Suppose we need a crystal with a band gap of 1.811 eV, within 0.100 eV, and we have 10 crystals of space group Pmm2 that contain oxygen to choose from. The band gap is calculated with MS2 in VASP, one candidate at a time. The geometry of each crystal was taken from a previous relaxation, which used PBEsol as its method. Before calculating anything, we collect the known mean atomic mass of every candidate in a table.

| candidate | mean atomic mass (u) |
|---|---|
| BaTi2PbO6 | 53.63 |
| BaSn2PbO6 | 67.79 |
| Ba2NbBiO6 | 67.25 |
| BaHf2PbO6 | 79.75 |
| Ca2NbBiO6 | 47.80 |
| HfSnPb2O6 | 80.76 |
| Hf2TaGeO8 | 61.55 |
| LaNbPb2O6 | 74.22 |
| Sr2NbBiO6 | 57.31 |
| BC2O | 12.71 |

To choose among the candidates, we rely on earlier results for crystals of space group Pmm2 that contain oxygen. In those, a higher mean atomic mass has mostly been accompanied by a larger band gap.

1. For Ba2NbBiO6, the first candidate, the result is 1.424 eV.
2. To bring the value up toward the target, we pick a crystal with a higher mean atomic mass, namely LaNbPb2O6 with 74.22 u. It yields 1.853 eV.

This crystal therefore meets the target of 1.811 eV within the tolerance, and the search stops after two runs.